We calculate the band gap of 8 crystals of space group Pm one by one with LAK in VASP 6.6.1 until one lands within 0.100 eV of 3.052 eV. We relax all structures with PBEsol before these calculations.

We have the mean atomic mass for all candidates in advance, as listed here.

```
candidate   mean atomic mass (u)
HfTi3O8                    37.51
Cr2BiSb3                  113.04
PdPtTe2Se2                119.11
ZrHf4TiN4                  90.91
SnGeSiC                    57.86
Ta3VO10                    53.84
Si4Ge3Sn                   56.12
HfSi3Ge2N8                 37.15
```

The choice draws on earlier results for crystals of space group Pm: where the mean atomic mass is higher, the band gap is mostly smaller. Starting with HfSi3Ge2N8, we obtain 3.623 eV. Above target. Next comes Si4Ge3Sn, with a higher mean atomic mass (56.12 u), and the result is 0.595 eV. A linear estimate places the target at about 40.73 u in mean atomic mass, so we run HfTi3O8, whose mean atomic mass of 37.51 u is nearest. The result is 3.550 eV. The result exceeds the target. We move to a higher mean atomic mass and take Ta3VO10 (53.84 u), which yields 1.856 eV. The search ends without a match. The results so far and the search rule put the wanted crystal at a mean atomic mass between 37.51 u and 53.84 u, but no untried candidate falls in that range. The closest result belongs to HfTi3O8, at 3.550 eV.